The aim is to find the pressure at which Ba3WS6 (Fm-3m) has a volume per atom of 26.1 Å³ to within 0.1 Å³, using PBEsol in VASP 6.6.1. We can carry out calculations at 0, 1.5, 3 and 4.5 GPa, and at no other settings.

Starting at 3 GPa, we obtain 26.7 Å³.

Because pressure lowers the volume per atom, a result that is too high calls for a move towards 4.5 GPa. That run gives 26.1 Å³. This is close enough to 26.1 Å³, and the search ends after two runs.